### Adjusting pressure to reach a target minimum direct gap for GaN (wurtzite)

Using PySCF 2.15.1 with PBEsol+D3, we determined which pressure brings the minimum direct gap of GaN (wurtzite) to 1.812 eV, allowing a deviation of 0.010 eV. The structures employed here were taken from earlier relaxations performed with PBEsol. Runs are available at 0, 2.5, 5 and 7.5 GPa and at no other settings.

A calculation at 7.5 GPa gives a value of 2.061 eV. Since the first run was made at an extreme setting and the value obtained was too high, the remaining settings all lie on one side. Of these, 5 GPa is the next, and it gives 1.984 eV.

The last two values, joined by a straight line, point to about -0.6 GPa. Since 0 GPa is the closest available setting, it was used next and gives 1.816 eV. With the target of 1.812 eV now matched within the tolerance, the search ends after three runs.